Finding a wanted density within crystals of space group I4mm

This search looked for a density of 6.0 g/cm³, within 0.2 g/cm³, among 14 crystals of space group I4mm. The density was computed candidate by candidate with PBEsol in GPAW 26.7.0. Known values of the mean atomic mass for the candidates were as follows.

```
candidate     mean atomic mass (u)
K4Mg4Sb3As                      58
LaRhGe3                         92
NaNiAgF4                        38
Ti2NbCN2                        38
BaAl2AuGe                       92
LaRhPb3                        173
BaSrRhO4                        56
BaFe2BiP                        98
GaAuSn                         128
Li4Fe4SbAsP2                    42
BaAuSi2Ge                       93
CaIrSi3                         63
BaBiBrO2                        92
CdRhGe3                         87
```

For crystals of space group I4mm, earlier results indicated that the density was mostly higher when the mean atomic mass was higher. Candidates were picked on that basis.

First, GaAuSn was calculated. Its density came out as 10.6 g/cm³.

Above target, so the search moved to a lower mean atomic mass: Li4Fe4SbAsP2 (42 u) gave 4.9 g/cm³.

A linear estimate from the last two results placed the target near a mean atomic mass of 59 u. The closest candidate left was K4Mg4Sb3As, at 58 u, which gave 3.2 g/cm³.

With K4Mg4Sb3As the result moved away from the target, contrary to the rule of thumb. More than the mean atomic mass was involved, so the search went on. Since the value fell short of the target, BaFe2BiP was chosen for its higher mean atomic mass of 98 u. Its result was 7.8 g/cm³.

From the last two points, a straight line gave about 82 u for the mean atomic mass at the target. CdRhGe3, with 87 u, was nearest among those left and gave 7.9 g/cm³.

The rule of thumb failed for CdRhGe3, whose result lay further from the target. The mean atomic mass was therefore not the whole story, and the search proceeded. Since the value exceeded the target, CaIrSi3 was chosen for its lower mean atomic mass of 63 u. Its result was 6.1 g/cm³.

This was the crystal sought, and the search for 6.0 g/cm³ ended after six runs.